Aim of this series: the pressure giving MgZrTiO5 (Cmc2_1) a mean nearest-neighbour distance of 1.944 Å within 0.001 Å, found from runs with PBEsol in Quantum ESPRESSO. We could run the calculations at 0, 2, 4 and 8 GPa, and at no other settings.

Started at 4 GPa. Result: 1.933 Å.

Since the value was too low and pressure usually brings the atoms closer together, the setting was moved to 0 GPa. That run gave 1.945 Å.

The search ended here, since the result was inside the tolerance. Total: two runs.